In this exercise, we look for the biaxial strain in the (001) plane at which GaAlAs2 (P-4m2) has a volume per atom of 22.594 Å³, to within 0.020 Å³. The calculations use GFN1-xTB in tblite. The available runs cover -1.5, -1, -0.5 and 0 %, and no other settings.

At 0 %, the first calculation gives 22.802 Å³. The current value is too high. We know that stretching a crystal usually gives it more volume. That points to -1 % as the next setting, and it gives 22.595 Å³. That is close enough to the target of 22.594 Å³, and we stop after two runs.